# Finding the strain along [0001] under uniaxial stress that sets the density of GaIn2AsN2 (P3m1)

For GaIn2AsN2 (P3m1), the strain along [0001] under uniaxial stress is changed until the density is 6.119 g/cm³, within 0.006 g/cm³. All runs are done with PBE in VASP 6.6.1. Only the values -2, -1, 0, +1 and +2 % can be sampled in the calculations.

At 0 %, the first run gives 6.066 g/cm³.

The last value was too low. It is known that stretching a crystal usually lowers its density. This points to -1 % as the next setting. The run gave 6.093 g/cm³.

A straight line through the last two runs reaches the target at about -2.0 %. The nearest available setting is -2 %, which gives 6.119 g/cm³.

The result is within the tolerance, so the search stops. In total we made three runs.